The question addressed is which of 8 crystals that contain cadmium has a Fermi velocity of 14.6 ×10⁵ m/s, within 0.4 ×10⁵ m/s. The Fermi velocity is calculated one candidate at a time with PBE+D3(BJ) in GPAW 26.7.0.

The mean nearest-neighbour distance of each candidate, as known from earlier calculations, is listed in the following table.

| candidate | structure | mean nearest-neighbour distance (Å) |
|---|---|---|
| SrCdSi | P-6m2 | 2.86 |
| CdAg | CsCl type | 2.87 |
| CdHgAsCl | P3m1 | 2.63 |
| CdSnAs2 | R3m | 2.61 |
| Li3Cd | Fm-3m | 2.79 |
| Cd2AgAu | Heusler | 2.88 |
| Al2Cd | I4/mmm | 2.85 |
| CdTe | NiAs type | 3.02 |

For crystals that contain cadmium, it is known from earlier results that a larger mean nearest-neighbour distance mostly goes with a higher Fermi velocity. Candidates are chosen with this in mind.

A first calculation was made for Al2Cd, giving 13.4 ×10⁵ m/s. Since the result was too low, Cd2AgAu was chosen next for its larger mean nearest-neighbour distance of 2.88 Å. A value of 14.6 ×10⁵ m/s was obtained. The result matches the target, 14.6 ×10⁵ m/s, and this crystal is accepted. The search is completed after two runs.